## Biaxial strain in the (100) plane as a means of setting the mean nearest-neighbour distance of TiSi3O8 (Cmmm)

The aim here is to find the biaxial strain in the (100) plane for which TiSi3O8 (Cmmm) has a mean nearest-neighbour distance of 1.771 Å, within 0.001 Å, using PBEsol calculations in VASP 6.6.1. Runs are limited to -2.4, -1.6, -0.8 and 0 %, and no intermediate settings are available.

The initial calculation at −0.8 % yields 1.786 Å. Physically, stretching a crystal usually moves its atoms apart. As the value so far is too high, the next run was made with −2.4 %, which yields 1.771 Å. The result is within the tolerance of the target value, so no further runs are needed.